### Search over share of Cr replaced by Mo for the wanted density of Cr3Si (Pm-3n)

The question for Cr3Si (Pm-3n) is at which share of Cr replaced by Mo its density reaches 8.867 g/cm³, within 0.100 g/cm³. We are answering it with PBE calculations in VASP. Only 0, 33.3, 50, 83.3 and 100 % are open to us as settings for the runs.

Starting from 0 %, we get 6.661 g/cm³. A value that is too low from the very end of the range narrows things down to one side. Our next run therefore used 50 %, and it returned 7.857 g/cm³. A straight line through the last two runs reaches the target at about 92 %. The nearest setting we can use is 100 %, which gives 8.866 g/cm³. This is close enough to the target of 8.867 g/cm³, and we stop after three runs.